This section finds, by PBEsol calculations in VASP, the biaxial strain in the (110) plane at which the mean nearest-neighbour distance of TiAlIrRu (P4mm) comes within 0.0008 Å of 2.5986 Å. Calculations are available only at 0, +1.2, +2.4 and +3.6 %.

The first run, at +3.6 %, gives 2.5829 Å.

Run 1 was placed at a boundary setting and returned a value below the target. All remaining candidates lie on one side of it. The next run, at +2.4 %, returned 2.5880 Å.

A straight line through the last two runs reaches the target at about −0.1 %. The nearest available setting is 0 %, which gives 2.5991 Å.

The deviation from the target 2.5986 Å is within the tolerance, so the search stops here.